### A search among crystals of space group C2/m for a given band gap

Among 10 crystals of space group C2/m, one with a band gap of 0.548 eV, within 0.100 eV, is sought. Candidates are calculated one at a time with HSE06@PBE in GPAW. All structures used here had previously been relaxed with r2SCAN+rVV10. The mean atomic mass of each candidate is already known and is listed below.

| candidate | mean atomic mass (u) |
|---|---|
| AlBN2 | 16.5 |
| Pb2OF2 | 93.7 |
| SnBiSbTe4 | 137.1 |
| InBN2 | 38.4 |
| Ge2OF2 | 39.9 |
| AlB2N3 | 15.1 |
| Sn2OF2 | 58.3 |
| GeBiSbTe4 | 130.5 |
| GeSnSb4Te8 | 121.4 |
| GeSnBi4Te8 | 146.3 |

Since earlier results for crystals of space group C2/m mostly pair a higher mean atomic mass with a smaller band gap, the search is steered accordingly.

Starting with AlB2N3, the result is 4.438 eV. Since the result is too high, SnBiSbTe4 is taken next, with its higher mean atomic mass of 137.1 u. It gives 0.640 eV. The crystal sought is thus found, its value meeting the target of 0.548 eV within the tolerance.